Which of 9 crystals of space group P4/mmm that contain iron has a density of states near the Fermi level of 0.964 states/eV per atom, within 0.020 states/eV per atom? The density of states near the Fermi level is calculated with LDA in FLEUR MaX-R8.1, one candidate at a time. The mean atomic mass of each candidate is already known:

```
candidate  mean atomic mass (u)
ZrTa2Fe                   127.2
ScTa2Fe                   115.7
Fe5Co3Ni2                  57.3
Fe2CoNi                    57.3
HfTa2Fe                   149.1
Ta2MnFe                   118.2
Fe5Co3Pt2                  84.6
Fe5Co3Pd2                  66.9
Mn2Fe5Co3                  56.6
```

Earlier results for crystals of space group P4/mmm that contain iron show that those with a higher mean atomic mass mostly have a lower density of states near the Fermi level. This guides the choice of candidates.

ScTa2Fe comes first and gives 1.048 states/eV per atom. The result is above the target. We move to a higher mean atomic mass and take ZrTa2Fe (127.2 u), which gives 0.965 states/eV per atom. This is the crystal that was looked for. Total: two runs.